At which share of P replaced by As the Poisson's ratio of LiZnP (half-Heusler) reaches 0.189, within 0.002, is determined below by a series of PET-OMAD-S calculations in UPET. The available runs are restricted to the settings 0, 25, 50, 75 and 100 %.

The initial run is made at 0 % and gives 0.186. Because the initial run was made at the extreme setting and its value was too low, the search could continue in one direction only. At 50 % the value is 0.199. The target lies between the results at 0 % and 50 %, so the next run is at 25 %, between the two. It gives 0.194. No available setting reproduces the target of 0.189 within the tolerance. It lies between the results for the neighbouring settings 0 % and 25 %, of which 0 % is closer, with 0.186. Linear interpolation between the two gives about 9 %.